Finding a suitable c-axis thermal expansion coefficient at 300 K among crystals of space group P-6m2

Among 15 crystals of space group P-6m2, we look for one with a c-axis thermal expansion coefficient at 300 K of 15.73 ×10⁻⁶/K, within 1.00 ×10⁻⁶/K. The c-axis thermal expansion coefficient at 300 K is calculated with PET-OMAD-S using UPET, for one candidate after another.

We begin with what is already known. Earlier calculations provide the Debye temperature for every candidate, and these values are collected here.

```
candidate  elastic Debye temperature (K)
NiRu3                             494.74
ZrMoC2                            649.46
NiCu3                             384.73
Al3Ni                             411.66
NiIr3                             389.68
BaScGeH                           285.65
BaLiAs                            234.45
BaPdAs                            187.83
SiSn                              283.07
TaVN2                             678.24
BaAgAs                            222.61
ZrHfN2                            545.27
Al2CuPt                           313.83
Ta2NbN3                           584.54
SiC                               988.93
```

Earlier results for crystals of space group P-6m2 show that those with a higher Debye temperature mostly have a smaller c-axis thermal expansion coefficient at 300 K, and this guides the choice of candidates.

The search starts with NiRu3, which gives 10.20 ×10⁻⁶/K.

That is too low, so the next candidate should have a lower Debye temperature: Al3Ni, at 411.66 K. It gives 11.81 ×10⁻⁶/K.

A straight line through the last two results puts the target at a Debye temperature of about 209.38 K. Of the remaining candidates, BaAgAs comes nearest, with 222.61 K, and gives 28.44 ×10⁻⁶/K.

Joining the last two results with a straight line points to a Debye temperature near 367.10 K. The closest remaining candidate is NiCu3, at 384.73 K, which yields 16.44 ×10⁻⁶/K.

NiCu3 meets the target with 16.44 ×10⁻⁶/K. The search took four runs.